A wanted Young's modulus for CaS (rock salt): finding the right share of S replaced by Se

At which share of S replaced by Se does the Young's modulus of CaS (rock salt) come to 104.5 GPa, within 0.9 GPa? This is found out here by a series of calculations with PET-MAD-S 1.6+D3(BJ), carried out in UPET. Runs are restricted to a fixed set of settings, namely 0, 25, 50, 75 and 100 %.

The first run is made at 75 %, and a value of 89.7 GPa is obtained.

Here the result lies too low. To find out which way to go, a second run is needed, and it is made at 50 %. A value of 95.6 GPa is obtained.

Since the last step was in the right direction but too short, the next run is made at 25 %, further along. It gives 97.7 GPa.

The target has not yet been reached, although the last step went the right way. A run further on, at 0 %, gives 104.3 GPa.

The difference from the target, 104.5 GPa, is now within the tolerance, so the search can be ended.

All runs described above are listed in the table below, in the order in which they were made.

| share replaced (%) | Young's modulus (GPa) |
|---|---|
| 75 | 89.7 |
| 50 | 95.6 |
| 25 | 97.7 |
| 0 | 104.3 |